On the share of S replaced by Se required for a target transverse speed of sound in Li3PS4 (I-42m)

Calculations with SevenNet-0+D3(BJ) in SevenNet serve to establish the share of S replaced by Se at which Li3PS4 (I-42m) attains a transverse speed of sound of 1.21 km/s, within 0.03 km/s. The available runs are restricted to the settings 25, 50, 75 and 100 %.

The first run, at 25 %, gives 1.56 km/s. Because the initial run was made at the extreme setting and its value was too high, the search could continue in one direction only. At 50 % the value is 1.45 km/s.

The last step brought the result closer without reaching the target. A further step to 75 % gives 1.26 km/s. Moving further in the same direction, to 100 %, gives 1.13 km/s, since the previous step was insufficient. No available setting reproduces the target of 1.21 km/s within the tolerance. It lies between the results for the neighbouring settings 75 % and 100 %, of which 75 % is closer, with 1.26 km/s. Linear interpolation between the two gives about 85 %.